This record addresses the following question: at which biaxial strain in the (001) plane does the volume per atom of Ag2Se (antifluorite) reach 22.26 Å³, within 0.01 Å³? The answer is determined by calculations with PBE in the unnamed code. Results exist for the settings -2.4, -1.2, 0, +1.2 and +2.4 % only. Intermediate settings were not computed.

The run at 0 %, the first of the series, gives 22.29 Å³. As stretching a crystal usually gives it more volume, and the value obtained so far was too high, the search continued with -1.2 %. The result was 22.26 Å³. With this result the target of 22.26 Å³ is met within the tolerance, and the search ends.